Target volume per atom of MoSe2 (R3m): search over share of Se replaced by S

Runs with PBE+D3(BJ) in VASP 6.6.1 determine at which share of Se replaced by S the volume per atom of MoSe2 (R3m) comes to 18.08 Å³, within 0.10 Å³. The available settings are limited to 0, 16.7, 66.7, 83.3 and 100 %.

A first run at 83.3 % yields 17.59 Å³.

Too low, with no direction known from one run. A second run at 66.7 % yields 18.08 Å³. That is close enough to the target, so the search stops here.